Finding a crystal with a target electron affinity among films with (11-20) faces that contain oxygen

Which of 9 films with (11-20) faces that contain oxygen has an electron affinity of 3.802 eV, within 0.040 eV? We calculate the electron affinity of one candidate at a time with r2SCAN+rVV10 in the unnamed code. The table below shows the band gap of every candidate, taken from earlier calculations.

```
candidate        crystal structure    film  band gap (eV)
CaSnO3(11-20)                  R-3  11.0 Å          2.894
InCuO2(11-20)             P6_3/mmc   8.4 Å          0.460
SrTa2O6(11-20)               P-31m  10.6 Å          4.678
InGaZnO4(11-20)                R3m   8.4 Å          1.877
Y2ZnNiO6(11-20)                R-3   5.4 Å          0.659
LiNbO3(11-20)                  R3c   7.7 Å          3.314
ZrGe2O6(11-20)               P-31m   9.8 Å          4.204
MgZn3O4(11-20)                P3m1   6.6 Å          2.201
MgZnO2(11-20)                  R3m   8.1 Å          2.261
```

Earlier data on films with (11-20) faces that contain oxygen suggest that the band gap and the electron affinity move apart: a larger band gap mostly comes with a smaller electron affinity. The choice of candidates follows this.

1. For CaSnO3(11-20), the first candidate, the calculation returns 3.679 eV.
2. That is too low, so we pick a crystal with a smaller band gap: MgZnO2(11-20), with 2.261 eV. It gives 3.346 eV.
3. The value for MgZnO2(11-20) moves the wrong way. Other factors besides the band gap are at work, so we keep searching. Since the value lies below the target, we choose InGaZnO4(11-20) for its smaller band gap, 1.877 eV. Its result is 4.370 eV.
4. A straight line through the last two results puts the target at a band gap of about 2.090 eV. Of the remaining candidates, MgZn3O4(11-20) comes nearest with 2.201 eV, and it gives 3.810 eV.

That matches the target of 3.802 eV, and the search ends after four runs.